This search looks for the pressure that gives HfCoSi (half-Heusler) a density of 9.2 g/cm³, to within 0.1 g/cm³. Each run is a MACE-MPA-0 calculation in MACE. The possible settings are 0, 3, 6 and 12 GPa. Values between them were not calculated.

At 6 GPa, the first result is 9.5 g/cm³. The last result was too high. In general, pressure raises the density. This led to 3 GPa as the next setting, with a result of 9.4 g/cm³.

The last two runs define a straight line. It meets the target at about -3.0 GPa. The next run is at 0 GPa, the nearest setting. The result is 9.2 g/cm³. This is close enough to the target. The search took three runs in all.